Target minimum direct gap in crystals that contain lead

Search among 14 crystals that contain lead for a minimum direct gap of 2.21 eV (tolerance 0.10 eV). Each candidate run separately, PBE in Quantum ESPRESSO 7.5. Geometry from a prior relaxation with PBEsol.

Mean atomic mass of each candidate, already known:

```
candidate	mean atomic mass (u)
Cd4Pb4SeS7 (Cm)	98.86
La2SnPbO6 (R-3)	69.97
BaZr2PbO6 (P4/mmm)	62.30
Tl2SnPbI6 (P4/mmm)	149.61
ZrTiPb2O6 (I4mm)	64.95
BaTi2PbO6 (Pmm2)	53.63
Sr2HfPbO6 (I4/m)	65.69
BaSrPb2O6 (Imm2)	73.53
Pb5Se4S (I4/mmm)	138.39
Pb5Te4Se (I4/mmm)	162.54
CsPbBr3 (Amm2)	115.96
Nb2SnPb3O9 (P-3m1)	71.34
PbCl2 (Pnma)	92.70
SnPbO3 (P4mm)	74.78
```

The choice of candidates relies on earlier results for crystals that contain lead, in which a higher mean atomic mass has mostly come with a smaller minimum direct gap.

BaSrPb2O6 first. Result 0.39 eV. This is too low, so the next candidate has a lower mean atomic mass: BaTi2PbO6, with 53.63 u. It gives 2.17 eV. That meets the target of 2.21 eV, so this crystal is the one looked for. Stopped after two runs.